Among 11 crystals that contain strontium, a crystal with a bulk modulus of 163.8 GPa ± 6.0 GPa is sought. Candidates are calculated one after another using VASP at the PBE level.

Earlier calculations provide the formation energy for every candidate, as shown below.

```
candidate	formation energy (eV/atom)
RbKSr2Cl6 (Cmmm)	-2.28
Sr3PbO (Pm-3m)	-1.46
SrZrAl2O6 (P4/mmm)	-2.93
SrAl2Ga2 (P-3m1)	-0.19
BaSrTiPbO6 (Pmm2)	-2.39
Sr2HfPbO6 (P4/mmm)	-2.48
K5SrCaP3 (I-4m2)	-0.50
BaSrCl4 (P4/mmm)	-2.56
K5Sr2P3 (I4/mmm)	-0.50
Sr2ZrTiO6 (Fm-3m)	-3.22
SrPbO3 (cubic perovskite)	-1.60
```

Among crystals that contain strontium, a higher formation energy has mostly been found together with a lower bulk modulus in earlier results, and the search is guided accordingly.

The search begins with Sr3PbO, giving 41.5 GPa. To bring the value up, the next pick had a lower formation energy. It was Sr2ZrTiO6, whose formation energy was -3.22 eV/atom, and the result was 161.2 GPa. The result lies within the tolerance, and the crystal is taken as the one that was looked for.